Task: among 9 sheets that contain platinum, find one whose ionisation energy is 5.236 eV, within 0.030 eV. Candidates are computed one after another. We use LDA in SIESTA. Earlier calculations give the band gap of each candidate. The table lists these values.

```
candidate                     form  band gap (eV)
PtSn2S6               single layer            1.4
PtSnSe2S2                 3 layers            0.6
PtSeS                     2 layers            0.4
PdPtS4                single layer            1.1
ZrPtSnSe6             single layer            0.6
PtSe2      turned 180°, Se over Se            0.8
PtSnS4                    3 layers            0.7
PtS2                      2 layers            0.6
PtO2                  single layer            1.7
```

The choice rests on earlier results for sheets that contain platinum. There, a larger band gap mostly comes with a higher ionisation energy.

PtSe2 is calculated first. Its ionisation energy is 5.661 eV. The result lies above the target. So we move to a smaller band gap. PtSeS, with 0.4 eV, gives 5.252 eV. The result meets 5.236 eV. So this crystal is the answer.